In this exercise we ask at which biaxial strain in the (001) plane the density of Sr3Ca3ZnAu2Hg (Amm2) reaches 5.73 g/cm³, within 0.01 g/cm³. We answer the question with PET-OMAD-S calculations in UPET. The calculations in this exercise can only be run at the following settings: -2.4, -1.2, 0, +1.2 and +2.4 %.

The first calculation, at 0 %, yields 5.79 g/cm³. Our current result is too high, and we know that stretching a crystal usually lowers its density. This tells us which side of the range to search, and the next run, with +1.2 %, gives 5.73 g/cm³. That is close enough to the target of 5.73 g/cm³, and the search stops after two runs.